The task is to find a crystal with a change in volume per atom of 0.59 %, within 0.10 %, among 14 point defects in crystals that contain tin. The change in volume per atom of each candidate is computed separately with GFN1-xTB in tblite 0.8.0.

Earlier calculations give the following values of distance to the site's neighbours for the candidates.

```
candidate	crystal structure	defect	mean distance to neighbours (Å)
Si7Sn	P-4m2	Ga-doped, cell of 32 atoms	2.539
Si7Ge8Sn	Cm	Al-doped, cell of 32 atoms	2.490
Si3Ge3Sn4	Imm2	25% Al	2.526
Ge7Sn	Cm	P-doped, cell of 32 atoms	2.522
Ge3Sn2	Cm	5.56% Sb	2.807
Si4Ge3Sn5	P3m1	Sb-doped, cell of 36 atoms	2.745
Si2Sn	F222	As-doped, +1.6% biaxial strain in the (110) plane, cell of 30 atoms	2.487
Si5GeSn2	Cmm2	As-doped, cell of 32 atoms	2.554
Si2Ge3Sn	C222	Al-doped, cell of 24 atoms	2.482
Si4Ge5Sn	Cm	B-doped, cell of 30 atoms	2.210
Si4Ge9Sn3	P3m1	8.33% B	2.213
Si5Ge6Sn	P31m	P-doped, cell of 36 atoms	2.448
Si5Ge7Sn2	Imm2	B-doped, cell of 28 atoms	2.241
Sn	diamond	P-doped, cell of 32 atoms	2.605
```

Earlier results for point defects in crystals that contain tin show that those with a larger distance to the site's neighbours mostly have a larger change in volume per atom. This guides the choice of the next candidate.

For As-doped Si5GeSn2, the first candidate, the calculation gives −0.14 %. The result falls short of the target. We therefore choose P-doped Sn, whose distance to the site's neighbours is larger (2.605 Å), and obtain −1.63 %. The rule of thumb fails for P-doped Sn: its result is further from the target. The distance to the site's neighbours does not account for everything, so the search goes on. Since the result lies below the target, I pick Ge3Sn2 with 5.56% Sb, whose distance to the site's neighbours is larger at 2.807 Å. It gives 1.17 %. A straight line through the last two results puts the target at a distance to the site's neighbours of about 2.765 Å. Of the remaining candidates, Sb-doped Si4Ge3Sn5 comes nearest (2.745 Å). It gives 0.55 %. The condition is satisfied, and the search is complete after four runs.